**Choosing among crystals that contain selenium by minimum direct gap**

Exercise: which of 11 crystals that contain selenium has a minimum direct gap of 0.293 eV, within 0.060 eV? The minimum direct gap is calculated with PBE in FLEUR, one candidate at a time. Before these calculations, the structures had been relaxed with PBEsol.

The table lists the known mean atomic mass of each candidate.

| candidate | structure | mean atomic mass (u) |
|---|---|---|
| ScTlSe2 | R-3m | 101.82 |
| Ge3TeSeS | P3m1 | 76.09 |
| CuSbSeO | R3m | 70.07 |
| Cd5PbSe4S2 | Cm | 95.77 |
| NaSbSe2 | R-3m | 75.67 |
| ZnCd3Se2S2 | Cmm2 | 78.08 |
| NaSbSeO | R3m | 59.93 |
| Mg2ScSe3F | P-6m2 | 49.93 |
| Zn4Se3S | P-43m | 66.31 |
| Y2SeO2 | I4/mmm | 57.76 |
| ZnTl2GeSe4 | I-42m | 107.83 |

To choose, we look at earlier results for crystals that contain selenium. There, a smaller minimum direct gap mostly goes with a higher mean atomic mass.

1. For Y2SeO2, the first candidate, we get 2.553 eV.
2. The value exceeds the target. Next is ZnTl2GeSe4, with a higher mean atomic mass, namely 107.83 u. The calculation gives 0.327 eV.

This matches the target of 0.293 eV, so this crystal is the answer.